Tuning Ba2ScTaO6 (Pmm2) to a set transverse strain through the strain along [100] under uniaxial stress

The transverse strain of Ba2ScTaO6 (Pmm2) depends on the strain along [100] under uniaxial stress. Which strain along [100] under uniaxial stress gives −0.351 %, within 0.080 %? r2SCAN calculations in VASP 6.6.1 are used to find out. Runs are available only at -3, -1.5, +1.5 and +3 %.

Starting at −3 % gives 0.904 %.

Current value: too high. It is known that a crystal that is stretched in one direction usually shrinks across it. That points to +1.5 %, which gives −0.383 %.

This meets the target of −0.351 %. No further runs.

By interpolation between runs, the setting for exactly −0.351 % is about +1.39 %.